Which of 11 crystals that contain phosphorus has a maximum zone-centre phonon frequency without LO shift of 338.54 cm⁻¹, to within 4.00 cm⁻¹? To answer this, candidates are calculated one after another with GFN1-xTB, using tblite. Each candidate's mean atomic mass, known beforehand, is given in the following table.

```json
[
  {"candidate": "Al5As3P2 (Imm2)", "mean atomic mass (u)": 42.16},
  {"candidate": "In8As7P (Pm)", "mean atomic mass (u)": 92.12},
  {"candidate": "Al5SbP4 (Imm2)", "mean atomic mass (u)": 38.06},
  {"candidate": "In3AsP2 (Imm2)", "mean atomic mass (u)": 80.22},
  {"candidate": "Al4As3P (Amm2)", "mean atomic mass (u)": 45.46},
  {"candidate": "B2AsP (P-4m2)", "mean atomic mass (u)": 31.88},
  {"candidate": "Al2Ga2SbP3 (Amm2)", "mean atomic mass (u)": 51.01},
  {"candidate": "GaIn3P4 (P-4m2)", "mean atomic mass (u)": 67.26},
  {"candidate": "InP (wurtzite)", "mean atomic mass (u)": 72.90},
  {"candidate": "AlGa4As3P2 (I-4m2)", "mean atomic mass (u)": 59.26},
  {"candidate": "Al4As3P (I-42m)", "mean atomic mass (u)": 45.46}
]
```

Earlier results for crystals that contain phosphorus show that those with a higher mean atomic mass mostly have a lower maximum zone-centre phonon frequency without LO shift, and this guides the choice of candidates. The first candidate is GaIn3P4, whose maximum zone-centre phonon frequency without LO shift comes out as 360.03 cm⁻¹. As the value is too high, the search moved to a higher mean atomic mass, taking InP (72.90 u). The outcome was 335.99 cm⁻¹. This crystal is therefore the one sought, and the search is concluded after two runs.